Search over share of Te replaced by S for a target maximum zone-centre vibration frequency of HgTe (zinc blende)

For HgTe (zinc blende), the share of Te replaced by S is varied until the maximum zone-centre vibration frequency is within 7.0 cm⁻¹ of 218.6 cm⁻¹. All runs use PET-OMAD-S in UPET. No runs are provided outside the set 0, 25, 75 and 100 %.

A first calculation at 75 % gives 246.8 cm⁻¹.

Too high. To find the direction, the next run is made at 25 %, giving 218.8 cm⁻¹. This value meets the target within the tolerance, and the search is finished after two runs.